Calculations with HSE06 in Quantum ESPRESSO 7.5 are used to find which of 12 films with (110) faces has an ionisation energy of 6.21 eV to within 0.09 eV, treating one candidate at a time. The crystal structures had been relaxed with PBE beforehand. The table below lists the band gap of each candidate, as obtained in earlier calculations.

\begin{tabular}{lrrr}
\hline
candidate & crystal structure & film & band gap (eV) \\
\hline
KCl(110) & – & 8 Å, K at the surface & 5.265 \\
CsRb2I3(110) & – & 10 Å, Rb at the surface & 3.856 \\
AlP(110) & zinc blende & 15.6 Å & 1.986 \\
CsI(110) & – & 10 Å, Cs at the surface & 4.115 \\
ScN(110) & rock salt & 9.6 Å & 1.444 \\
LiH(110) & rock salt & 5.7 Å & 4.274 \\
SrS(110) & rock salt & 12.8 Å & 3.022 \\
Rb2KCl3(110) & – & 8 Å, Rb at the surface & 5.224 \\
KBH4(110) & F-43m & 9.4 Å & 6.440 \\
KNa2Cl3(110) & – & 8 Å, Na at the surface & 4.597 \\
Si(110) & Ia-3 & 14.1 Å, H-capped & 0.403 \\
BP(110) & zinc blende & 6.4 Å & 1.472 \\
\hline
\end{tabular}

Earlier results for films with (110) faces show that those with a larger band gap mostly have a higher ionisation energy. This guides the choice of candidates. The first calculation concerns ScN(110). Its ionisation energy comes out at 3.95 eV. As the value is too low, a candidate with a larger band gap is selected, namely KCl(110), with 5.265 eV. Its result is 6.39 eV. On a linear estimate from the last two results, the target corresponds to a band gap of about 4.983 eV. The nearest remaining candidate is Rb2KCl3(110), with 5.224 eV. It gives 6.16 eV. The result matches the target of 6.21 eV within the tolerance, so this crystal is the one sought, found after three runs.